The aim is to find which of 12 crystals of four elements has a Young's modulus of 254 GPa, within 7 GPa. The Young's modulus is calculated with MACE-MPA-0 in MACE, one candidate at a time.

Earlier calculations give the volume per atom of each candidate, listed below.

| candidate | structure | volume per atom (Å³) |
|---|---|---|
| InAuPd2Sn | P3m1 | 20.05 |
| Mn2ZnCdS4 | Pm | 22.62 |
| TiAlNiCu | F-43m | 13.21 |
| Sc2AlInSe6 | R3 | 24.02 |
| AlGa4Sb2As3 | Cm | 25.91 |
| MnMoAsP | P3m1 | 14.21 |
| LaTi2AuO6 | P4/mmm | 12.04 |
| Ba3HfSn2O9 | P4/mmm | 14.72 |
| GaIn3SbN3 | Pmm2 | 18.05 |
| ScBiTeO2 | I4mm | 18.57 |
| ZrHfSiGe | Pmmm | 18.69 |
| Li2Pd3Se8S | R-3m | 22.08 |

For crystals of four elements, earlier results show that a larger volume per atom mostly goes with a lower Young's modulus, and the choice of candidates follows this. The Young's modulus of AlGa4Sb2As3, the first candidate, comes out as 73 GPa. The value is below the target. A candidate with a smaller volume per atom, MnMoAsP at 14.21 Å³, gives 249 GPa. This is within tolerance of the target, 254 GPa, so this crystal is the one sought. The search took two runs.